This memo describes a search for the biaxial strain in the (001) plane at which LuAu (CsCl type) has a mean nearest-neighbour distance of 3.041 Å, with a tolerance of 0.002 Å. The calculations use r2SCAN in GPAW. Only the following settings can be evaluated: 0, +1, +2 and +3 %.

An initial run is made at 0 % and gives 3.036 Å. With the result too low, the next setting is chosen on the side indicated by physics: stretching a crystal usually moves its atoms apart. The run at +2 % returns 3.053 Å.

From a straight line through the previous two points, the target should be reached at roughly +0.6 %. The next run, at +1 %, gives 3.041 Å. The result agrees with the target of 3.041 Å within the tolerance, so no further runs are needed.

For reference, the complete set of runs is tabulated below in the sequence in which they were carried out.

```
strain (%)  mean nearest-neighbour distance (Å)
0                                         3.036
2                                         3.053
1                                         3.041
```